Which biaxial strain in the (001) plane brings the mean nearest-neighbour distance of NiSi2 (I4/mcm) to 2.436 Å? We accept results within 0.001 Å. Each run is done with MACE 0.3.16 at the MACE-MPA-0 level. Only the settings 0, +0.8, +1.6 and +2.4 % are available for runs.

The search begins at 0 %, with a result of 2.423 Å.

So far the result is too low. From physics, stretching a crystal usually moves its atoms apart. The next setting is chosen on the side this points to. +0.8 % gives 2.428 Å.

A straight line through the last two points hits the target near +2.08 %. Running at +2.4 %, the closest setting, gives 2.444 Å.

A straight line through the last two runs reaches the target at about +1.60 %. The nearest available setting is +1.6 %, which gives 2.435 Å.

The result falls within the tolerance. The search is done, with four runs in total.